**Which strain along [0001] under uniaxial stress gives CdSiCS (P3m1) the band gap we want**

Goal: find the strain along [0001] under uniaxial stress at which the band gap of CdSiCS (P3m1) is 1.73 eV, give or take 0.01 eV. The calculations are done with HSE06 in VASP 6.6.1. The structures used here come from an earlier relaxation with PBEsol. The available settings are -1.5, -1, -0.5 and 0 %, and no others can be run.

We start at 0 % and get 1.54 eV. With the first run at one end of the range and its value too low, the remaining choices all lie on one side. Running -0.5 % gives 1.61 eV. A linear estimate from the last two runs gives about -1.36 %. The nearest setting we can use is -1.5 %, and it gives 1.73 eV. This falls inside the tolerance, so the search is finished.

Below is the complete run log for this search, in the order the runs were made.

```
strain (%)  band gap (eV)
0                    1.54
-0.5                 1.61
-1.5                 1.73
```